For SrTiO3 (P6_3/mmc), the question is which biaxial strain in the (0001) plane brings the density to 4.840 g/cm³ within 0.010 g/cm³. Calculations with PBEsol in the unnamed code were used to find out. For this part of the report, the only settings that could be modelled were 0, +1.2, +2.4 and +3.6 %.

A first run was made at 0 %, and the result is 5.005 g/cm³. It is known that stretching a crystal usually lowers its density. As the result up to this point was too high, this pointed towards +2.4 %, which gave 4.841 g/cm³. The result is within the tolerance of the target, so the search finished after two runs.